Selecting among crystals with the wurtzite structure by volume per atom

Goal: a volume per atom of 19.96 Å³, within 0.40 Å³, among 9 crystals with the wurtzite structure. Candidates are calculated singly with revPBE+D4 in VASP. Each candidate comes with its mean atomic mass, which is already known:

| candidate | mean atomic mass (u) |
|---|---|
| SiC | 20 |
| CdS | 72 |
| AlN | 20 |
| ZnS | 49 |
| BP | 21 |
| GaN | 42 |
| BN | 12 |
| GaP | 50 |
| ZnO | 41 |

For crystals with the wurtzite structure, earlier results link mean atomic mass and volume per atom: where the mean atomic mass is higher, the volume per atom is mostly larger. This trend guides the choice. For the first candidate, ZnS, the result is 19.28 Å³. This is too low, so the next candidate has a higher mean atomic mass: GaP, at 50 u. It gives 19.76 Å³. Its value matches the target of 19.96 Å³ within the tolerance, so this is the crystal we were looking for.